Which of the crystals that contain rubidium reaches the wanted density

This section follows a search through 14 crystals that contain rubidium for a density of 8.51 g/cm³, with a tolerance of 0.20 g/cm³, where each candidate was calculated in turn with PBE in VASP 6.6.1.

Each candidate's mean atomic mass, available before the search, appears in the table below.

```
candidate  structure  mean atomic mass (u)
RbLa2Cl2       P-3m1                 86.84
RbH2              P1                 29.16
Rb2Ag3        P6/mmm                 98.91
RbTlS           Immm                107.30
RbVSe3          P4mm                 74.66
RbBi3         P6/mmm                178.10
RbHoBr4       P4/mmm                 95.00
RbAl3         I4/mmm                 41.60
Rb2AgS2       I4/mmm                 68.59
RbAl2O3       P6/mmm                 31.24
RbAl2W3         Immm                115.16
Rb2PbS2       P6/mmm                 88.45
Rb3Sb2P3       Pm-3m                 74.11
RbHg6          Fm-3m                184.14
```

For crystals that contain rubidium, previous results indicate that the density is mostly higher when the mean atomic mass is higher, and the search made use of this.

The first calculation, for RbTlS, gives a density of 3.86 g/cm³.

Being too low, the result leads to RbHg6, a candidate with a higher mean atomic mass of 184.14 u. Its calculation gives 8.57 g/cm³.

This is the crystal that was sought, and the search ends here.